## A crystal with the chosen band gap among crystals that contain aluminium

The question is which of 9 crystals that contain aluminium has a band gap of 4.427 eV, within 0.070 eV. The band gap is calculated for one candidate at a time with WC in SIESTA.

For each candidate, the table below lists the mean nearest-neighbour distance from earlier calculations.

<table>
<tr><th>candidate</th><th>structure</th><th>mean nearest-neighbour distance (Å)</th></tr>
<tr><td>Al6SbAs5</td><td>Cm</td><td>2.481</td></tr>
<tr><td>CaAl2C2</td><td>P2/m</td><td>2.091</td></tr>
<tr><td>Al5As3P2</td><td>Imm2</td><td>2.411</td></tr>
<tr><td>AlN</td><td>rock salt</td><td>2.030</td></tr>
<tr><td>GaAlP2</td><td>Pmc2_1</td><td>2.372</td></tr>
<tr><td>AlCuSn</td><td>Ima2</td><td>2.648</td></tr>
<tr><td>GaAlAs2</td><td>Cm</td><td>2.466</td></tr>
<tr><td>Al3InP4</td><td>P-43m</td><td>2.407</td></tr>
<tr><td>AlCu3</td><td>Cu3Au type</td><td>2.567</td></tr>
</table>

For crystals that contain aluminium, those whose mean nearest-neighbour distance is larger have mostly had a band gap that is smaller, according to earlier results. That guides which candidate comes next.

Starting with CaAl2C2, the band gap is 0.000 eV. That is too low, so the next candidate should have a smaller mean nearest-neighbour distance: AlN, with 2.030 Å. It gives 4.473 eV. So this is the crystal that fits the target of 4.427 eV. The search ends after two runs.